Runs with LDA in CP2K are used to find the thickness of a film with (11-20) faces at which CdZnS2 (R3m) reaches a mean nearest-neighbour distance of 2.304 Å. A deviation of up to 0.002 Å is accepted. Runs are possible only at 3.9, 5.9, 7.9 and 9.8 Å.

The first run, at 9.8 Å, gives 2.344 Å. The first run sat at the edge of the available settings. Its value came out too high. All remaining candidates lie on one side, and 7.9 Å is next. It yields 2.331 Å. The value moved toward the target but did not reach it. A run further on, at 5.9 Å, gives 2.330 Å. The direction was right, the step too short. So we continue to 3.9 Å. The result is 2.304 Å. The tolerance is met, so the search ends. It took four runs in total.